**Which of the crystals that contain titanium meets the formation energy requirement**

Which of 13 crystals that contain titanium has a formation energy of -0.98 eV/atom, within 0.09 eV/atom? To answer this, the formation energy is calculated with LAK in VASP for one candidate after another. The following table gives the volume per atom of the candidates, based on earlier calculations.

| candidate | volume per atom (Å³) |
|---|---|
| TiCu2AgW (I4mm) | 15.28 |
| HfTi2N3 (I4/mmm) | 10.57 |
| HfTiCN (P4/mmm) | 11.18 |
| TiPtGe (half-Heusler) | 18.00 |
| TiPt3Si4 (Pm) | 15.60 |
| Sr2TiPbO6 (Fm-3m) | 13.83 |
| TiMo3N4 (P-3m1) | 10.21 |
| Ti3AlC (Pm-3m) | 14.87 |
| BaSrHfTiO6 (F-43m) | 13.54 |
| TiSiGe (F222) | 15.14 |
| ZrTiWSi6 (P2) | 14.74 |
| TiSnPb2O6 (Imm2) | 13.40 |
| Ti3AlN (Pm-3m) | 14.31 |

In earlier results for crystals that contain titanium, the volume per atom and the formation energy mostly rise together, so that a larger volume per atom tends to mean a higher formation energy. The candidates are picked with this in mind.

The first candidate is TiCu2AgW, and its formation energy comes out at 0.33 eV/atom. This is too high, so the next candidate has a smaller volume per atom: TiSnPb2O6, whose volume per atom is 13.40 Å³. It gives -2.21 eV/atom. From the last two results, a straight line reaches the target at a volume per atom of roughly 14.31 Å³. The remaining candidate closest to this is Ti3AlN, at 14.31 Å³, and it gives -0.97 eV/atom. That value is close enough to -0.98 eV/atom, so this crystal is the one sought, found after three runs.